### Selecting from crystals of four elements by effective electron mass

Among 11 crystals of four elements, which one has an effective electron mass of 0.10 mₑ (within 0.02 mₑ)? We compute candidates singly with PBEsol in VASP. For each candidate, the table gives the band gap known from earlier calculations.

| candidate | band gap (eV) |
|---|---|
| Cs2LiInCl6 (Fm-3m) | 2.9 |
| ScAlGa2Se6 (R3) | 0.7 |
| BaSr5H3N3 (P31m) | 1.9 |
| Na2MgGeO4 (Pmm2) | 0.3 |
| NaLiTa2O6 (Amm2) | 2.5 |
| YAl2InN4 (I-4) | 1.8 |
| MgAg2GeS4 (Aem2) | 0.7 |
| Cd3TeSeS (Imm2) | 0.4 |
| K2ScAuCl6 (Fm-3m) | 1.9 |
| Zn4AlInO7 (P6_3/mmc) | 1.2 |
| K2CaZnF6 (P4/mmm) | 4.6 |

We let earlier results guide the choice: for crystals of four elements, the effective electron mass is mostly larger where the band gap is larger.

1. A first calculation for YAl2InN4 yields 0.25 mₑ.
2. We need a smaller band gap and take ScAlGa2Se6, with 0.7 eV. It returns 0.09 mₑ.

The result satisfies the target 0.10 mₑ, so the search ends here. It takes two runs.